### Finding the biaxial strain in the (100) plane that gives Ta2VC3 (Immm) a chosen mean nearest-neighbour distance

Calculations with PBEsol in VASP 6.6.1 are used to answer one question: at which biaxial strain in the (100) plane does Ta2VC3 (Immm) reach a mean nearest-neighbour distance of 2.147 Å, within 0.002 Å? Not every setting can be computed. The runs are limited to -2.4, -1.2, 0, +1.2 and +2.4 %.

At 0 %, the starting point, the value comes out as 2.156 Å. Here the result is too high. Since stretching a crystal usually moves its atoms apart, we can tell where to look rather than guess. The next run uses -1.2 %, and it yields 2.148 Å. We are now within the tolerance, and the search is complete.